Here the search runs over 12 films that contain arsenic, seeking an electron affinity of 4.015 eV within 0.030 eV. We compute one candidate at a time, with LDA in GPAW. The following table collects the band gap of the candidates, as found in earlier calculations.

| candidate | crystal structure | film | band gap (eV) |
|---|---|---|---|
| ZnGeAs2(110) | I-42d | 7.9 Å | 0.30 |
| B2SbAs(11-20) | R3m | 3.5 Å | 0.98 |
| BeSnAs2(11-20) | R3m | 7.9 Å | 0.26 |
| GaIn2AsP2(010) | Imm2 | 6.1 Å | 0.36 |
| Al3GaSbAs3(010) | Cm | 8.1 Å | 0.89 |
| AlGaSbAs(11-20) | P3m1 | 4.1 Å | 1.57 |
| GaBSbAs(11-20) | R3m | 3.8 Å | 1.07 |
| Ga3Sb2As(100) | I-4m2 | 8.4 Å | 0.43 |
| B6AsP2N3(10-10) | P31m | 8.7 Å | 0.49 |
| GaAlAs2(010) | Cm | 4.0 Å | 1.85 |
| Ga2BiAs(11-20) | R3m | 4.2 Å | 1.07 |
| GaInBiAs(11-20) | P3m1 | 6.5 Å | 0.40 |

We choose with a rule drawn from earlier results for films that contain arsenic: a larger band gap mostly means a smaller electron affinity.

For the first candidate, B6AsP2N3(10-10), the calculation gives 4.208 eV.

The value exceeds the target, so we turn to a crystal with a larger band gap. For Al3GaSbAs3(010), at 0.89 eV, the result is 4.421 eV.

The result for Al3GaSbAs3(010) moved away from the target, against the rule of thumb, so the band gap is evidently not all that counts. We continue the search. To bring the value down, we pick AlGaSbAs(11-20), whose band gap of 1.57 eV is larger. This yields 3.995 eV.

This result is within the tolerance of the target value, so the search stops, having needed three runs.